## Which pressure gives MgAu (CsCl type) the lattice parameter a we want

Goal: find the pressure at which the lattice parameter a of MgAu (CsCl type) is 3.213 Å, give or take 0.005 Å. The calculations are done with PBEsol in Quantum ESPRESSO 7.5. The available settings are 0, 4, 8 and 12 GPa, and no others can be run.

At 0 GPa, the first calculation gives 3.256 Å. Running 8 GPa next gives 3.179 Å. The choice of side comes from the fact that pressure usually shortens the lattice parameters, and the value before it was too high. From a straight line through the last two points, the target should be at roughly 4.5 GPa. At 4 GPa, the nearest setting, we get 3.214 Å. The target of 3.213 Å is met within the tolerance, and the search ends here.

All runs mentioned so far are listed below in the order they were carried out.

```
pressure (GPa)  a (Å)
0               3.256
8               3.179
4               3.214
```